### Determination of the biaxial strain in its plane that yields a prescribed electron affinity in SnSe2 (single layer)

A sequence of runs with PBE in VASP is carried out to identify the biaxial strain in its plane at which the electron affinity of SnSe2 (single layer) equals 5.292 eV within 0.005 eV. The settings considered here are restricted to 0, +0.5, +1 and +2 %.

An initial run is made at +1 % and results in 5.314 eV.

The result exceeds the target. A second run, at +2 %, is needed to establish the direction, and it gives 5.361 eV.

From a straight line through the two most recent results, the target is expected at about +0.53 %. The run is made at +0.5 %, the nearest available setting, and gives 5.290 eV.

The result is therefore sufficiently close to the target of 5.292 eV, and no further runs were needed.